Band gap of BN (P6_3/mmc) as a function of strain along [1-100] under uniaxial stress

This search determines the strain along [1-100] under uniaxial stress that gives BN (P6_3/mmc) a band gap of 3.948 eV within 0.008 eV. Each run is an r2SCAN+rVV10 calculation in VASP. No runs can be made at settings other than 0, +1.2, +2.4 and +3.6 %.

At 0 %, the first calculation gives 4.111 eV.

The first run used the setting at one end of the range. Its value was too high. Only settings on one side are left, so +1.2 % is next. It gives 4.046 eV.

The previous step did not go far enough, so +3.6 % is tried next, with the result 3.945 eV.

This is within the tolerance, and the search ends here.

Interpolated between the runs, the setting for exactly 3.948 eV is about +3.53 %.